Of 12 crystals of space group P4/mmm, which reaches a density of states near the Fermi level of 1.17 states/eV per atom, within 0.03 states/eV per atom? Calculations with PBE in CP2K answer this, one candidate at a time. The crystal structures had been relaxed with PBEsol before these calculations. The candidates and their known mean atomic mass are as follows.

```
candidate  mean atomic mass (u)
Ca2TiMoO6                 32.00
NiCu                      61.12
Sr2NbBiO6                 57.31
AlFe3Co2                  52.06
Al4CoCu                   38.40
AlAuPd6                  107.81
La6MgAl                  110.59
Ti2ZnAg                   67.25
ZrVSe4                    76.34
La2MnAlO6                 45.57
Sr2VGaO6                  39.19
Sc2ZnAl                   45.57
```

For crystals of space group P4/mmm, earlier results link a higher mean atomic mass to a higher density of states near the Fermi level in most cases. The choice follows this rule.

Ca2TiMoO6 is calculated first and gives 0.24 states/eV per atom. The value lies below the target, so AlAuPd6 is chosen for its higher mean atomic mass, 107.81 u. It yields 0.91 states/eV per atom. The value falls short of the target, so the next candidate has a higher mean atomic mass. La6MgAl, at 110.59 u, gives 1.18 states/eV per atom. That is close enough to the target, and this crystal is the one looked for.